# Finding the biaxial strain in the (001) plane that gives In2O3 (Ia-3) a chosen volume per atom

The aim here is to find the biaxial strain in the (001) plane at which the volume per atom of In2O3 (Ia-3) reaches 12.759 Å³, to within 0.020 Å³. This was done with calculations using PBEsol in VASP. Because the available runs cover just -3, -2, -1 and 0 %, the question can only be answered to the resolution of these settings.

A first run was made at 0 %, and the result is 13.156 Å³. It is known that stretching a crystal usually gives it more volume. As the result up to this point was too high, this pointed towards -1 %, which gave 13.025 Å³.

A linear estimate based on the last two runs gives about -3.0 %. The nearest available setting is -3 %, and there the result is 12.750 Å³. As this falls within the tolerance, no further runs were needed.